Task: among 12 crystals that contain molybdenum, find one with a formation energy of -1.0072 eV/atom, within 0.0200 eV/atom. I compute one candidate at a time, using PET-OMat-S+D3(BJ) in UPET. From previous calculations, the candidates have the following mean nearest-neighbour distances:

| candidate | mean nearest-neighbour distance (Å) |
|---|---|
| MoS2 (P6_3/mmc) | 2.3973 |
| WMoSe2S2 (Pm) | 2.4434 |
| W3MoTe4Se4 (Pmm2) | 2.5964 |
| W3MoTe2Se4S2 (Pm) | 2.5033 |
| MoTeSe (P6_3mc) | 2.5950 |
| WMo3S8 (Cmcm) | 2.3987 |
| MoTeSe (P3m1) | 2.6090 |
| WMoSe4 (C2/m) | 2.5296 |
| Mo2Se3S (P-6m2) | 2.4941 |
| Mo4Te3SeS4 (Pm) | 2.4846 |
| W3MoTe2Se6 (Pm) | 2.5640 |
| Mo2Se3S (P2/m) | 2.4605 |

I rely on a trend seen in earlier results for crystals that contain molybdenum: a larger mean nearest-neighbour distance usually means a higher formation energy.

Starting with Mo4Te3SeS4: -0.6867 eV/atom. Too high. Moving to a smaller mean nearest-neighbour distance, the next choice is MoS2 (2.3973 Å), which yields -1.0114 eV/atom. The search ends with MoS2: -1.0114 eV/atom.